Looking for an effective hole mass of 1.22 mₑ within 0.08 mₑ among 15 crystals of three elements, calculating one candidate at a time with vdW-DF-cx in SIESTA. For a start, here is the minimum direct gap of each candidate from earlier calculations.

| candidate | structure | minimum direct gap (eV) |
|---|---|---|
| Si3GeO8 | Pmmm | 3.40 |
| MgCN2 | R-3m | 4.67 |
| CsPbBr3 | cubic perovskite | 1.61 |
| InAlSb2 | R3m | 0.34 |
| InAlSb2 | P-4m2 | 0.43 |
| K2NaCl3 | I4/mmm | 5.14 |
| ZnSn3O4 | P4mm | 1.53 |
| BiSbBr6 | C2 | 2.29 |
| H2SeO3 | P1 | 4.04 |
| Mg3Zn2O5 | R-3m | 2.85 |
| Sc2H3Br3 | R32 | 2.06 |
| NaLi2P | Heusler | 2.20 |
| MgSiAs2 | Pna2_1 | 1.62 |
| ZnAl2S4 | spinel | 2.48 |
| Ca2Zn5O7 | R3m | 1.19 |

The choice is guided by earlier results for crystals of three elements, where a larger minimum direct gap mostly came with a larger effective hole mass. Run 1 is Sc2H3Br3, and the effective hole mass comes out as 0.52 mₑ. Too low, so we chose Si3GeO8, with a larger minimum direct gap of 3.40 eV. It gives 1.24 mₑ. That matches 1.22 mₑ within the tolerance, so this is our crystal.